The question here is what pressure brings the lattice parameter a of FeCoNi (I4mm) to 2.458 Å, to within 0.003 Å. Calculations with PBE in VASP answer it. For this check, the available settings are 0, 4, 8, 12 and 16 GPa, so the answer has to come from one of those.

At 0 GPa the result is 2.490 Å. The value so far is too high. Since pressure usually shortens the lattice parameters, the next run goes to 4 GPa, which gives 2.473 Å. A straight line through the last two runs reaches the target at about 7.5 GPa. The nearest available setting is 8 GPa, which gives 2.459 Å. This one is inside the tolerance, and the search ends with three runs.